Task: find which of 12 crystals that contain tin has a band gap of 1.2 eV, within 0.1 eV. The band gap is calculated for one candidate at a time, with r2SCAN+rVV10 in VASP. Before these calculations, the structures were relaxed with PBEsol.

The table lists the known mean atomic mass of each candidate.

| candidate | structure | mean atomic mass (u) |
|---|---|---|
| HfSnO4 | P4/mmm | 60 |
| MgCdSn2O6 | R3 | 47 |
| CsLiSnN2 | P-4m2 | 57 |
| SnSe2O6 | P2_1/c | 41 |
| Ti2SnPbO6 | P4/mmm | 52 |
| Si3Ge2SnN8 | Pm | 33 |
| BaCaTiSnO6 | I-4 | 44 |
| Si4Ge7Sn3 | R3m | 70 |
| Sn4TeSeS6 | R3m | 73 |
| Hf2SiSnO8 | P-1 | 53 |
| Si4Ge5Sn | I-4m2 | 59 |
| Rb2GeSnBr6 | P4/mmm | 84 |

Guide for the choice: among crystals that contain tin, a higher mean atomic mass has mostly come with a smaller band gap in earlier results. First candidate: Rb2GeSnBr6. Its band gap is 0.0 eV. Below target. Next candidate: Sn4TeSeS6, whose mean atomic mass is lower at 73 u. Result: 0.4 eV. The last two results, on a straight line, point to a mean atomic mass of about 51 u. Ti2SnPbO6 (52 u) is nearest and gives 1.2 eV. This is the crystal in question, and the search is done.